The 13 candidates are films with (100) faces, and the aim is a net spin moment per atom of 2.00 μB within 0.07 μB. Calculations use r2SCAN in the unnamed plane-wave code, one candidate per run. Prior to these calculations, all structures had been relaxed with PBEsol. Earlier calculations give the following values of density of states near the Fermi level for the candidates.

| candidate | crystal structure | film | DOS within 0.2 eV of the Fermi level (states/eV per atom) |
|---|---|---|---|
| Fe3NiRu(100) | – | 12 Å, Ru at the surface | 0.738 |
| TiVO4(100) | P-42_1m | 4.6 Å | 0.249 |
| Mn3Co3H2F10(100) | – | 10 Å, H at the surface | 0.252 |
| MnCo2WP2(100) | Pmn2_1 | 7.1 Å | 0.691 |
| CoCu2(100) | C2/m | 18.4 Å | 0.601 |
| Co2Ni3Pd(100) | – | 8 Å, Co at the surface | 1.036 |
| VO2(100) | rutile | 6.8 Å | 0.345 |
| AlCoRh2(100) | – | 8 Å, Al at the surface | 0.710 |
| Ti3Cr2N5(100) | C2/m | 17.0 Å | 0.297 |
| ScVSn2(100) | Pmn2_1 | 4.2 Å | 0.714 |
| V2SeO3(100) | – | 9 Å, Se at the surface | 0.314 |
| MnFe5(100) | P2/m | 7.2 Å | 0.758 |
| MnP(100) | Pnma | 10.3 Å | 0.486 |

Among films with (100) faces, a higher density of states near the Fermi level has mostly gone with a larger net spin moment per atom in earlier results. The choice is guided by this.

The first candidate is MnP(100), with a net spin moment per atom of 1.11 μB. The result is too low, so a crystal with a higher density of states near the Fermi level is taken next: MnFe5(100), with 0.758 states/eV per atom. It gives 2.50 μB. Linear estimate: a density of states near the Fermi level of about 0.660 states/eV per atom. Nearest remaining candidate: MnCo2WP2(100), at 0.691 states/eV per atom. Result: 0.71 μB. A linear estimate from the last two results places the target near a density of states near the Fermi level of 0.739 states/eV per atom. The closest remaining candidate, Fe3NiRu(100) at 0.738 states/eV per atom, gives 2.00 μB. The crystal sought has been found.